I looked for the pressure at which the lattice parameter c of Fe7Co4Ni3 (P4/mmm) hits 19.067 Å (tolerance 0.040 Å), using MEAM in LAMMPS. Runs are only available at 0, 4, 8 and 16 GPa.

I started at 8 GPa and got 19.183 Å. The value is too high, and since pressure usually shortens the lattice parameters, the next run uses 16 GPa. It gives 18.988 Å. There is no setting that hits 19.067 Å. It falls between the results of the adjacent settings 8 GPa and 16 GPa, both outside the tolerance. Closest: 16 GPa, with 18.988 Å. By linear interpolation the target corresponds to about 12.8 GPa.